For LiAlO2 (R-3m) we set out to find the strain along [1-100] under uniaxial stress at which its minimum optical phonon frequency reaches 258.89 cm⁻¹, within 1.00 cm⁻¹, by calculation with CHGNet 0.3.0+D3(BJ) in the chgnet package. The calculations could only be carried out at 0, +0.8, +1.6 and +2.4 %, so the answer has to be read from these settings.

The search opened with a run at 0 %, which gave 282.52 cm⁻¹. After the first run, made at an extreme of the range, came out too high, the direction of the search was fixed, and the following run at +0.8 % produced 261.91 cm⁻¹.

The direction was right but the step was too small, so the following run went further, to +1.6 %, where we found 259.40 cm⁻¹. That is close enough to the target of 258.89 cm⁻¹, and no further runs were needed.

The following table gathers the runs covered so far and keeps them in the order in which they were done.

```
strain (%)  min. optical phonon at Γ (cm⁻¹)
0                                    282.52
0.8                                  261.91
1.6                                  259.40
```